The search looks for the biaxial strain in the (010) plane that brings the band gap of ZrSi5N8 (Pm) to 2.043 eV within 0.040 eV, using PBE calculations in Quantum ESPRESSO 7.5. The available settings are -1.5, 0, +1.5 and +3 %. Runs at other settings are not possible.

The search starts at 0 % with a result of 2.594 eV. To find the direction from a result that is too high, a second run is made at +3 %, giving 2.030 eV. This is within the tolerance, so the search ends. By interpolation, the setting for exactly 2.043 eV is about +2.93 %.